Calculations with HSE06 in the unnamed code are used to find the biaxial strain in the (0001) plane at which the minimum direct gap of InCuO2 (P6_3/mmc) comes to 2.274 eV, to within 0.007 eV. Structural relaxation had been performed separately, with PBE, before the values reported here were computed. Calculations are available only at 0, +1.2, +2.4 and +3.6 %.

Starting at 0 %, the calculation gives 2.417 eV.

A value that is too high at the very edge of the range leaves only one direction open. Accordingly, +2.4 % is tried next, with a result of 2.324 eV.

A straight line through the two most recent results suggests the target near +3.7 %. The closest available setting is at +3.6 %, and there the value is 2.269 eV.

This satisfies the tolerance. The search therefore ends, having required three runs in total.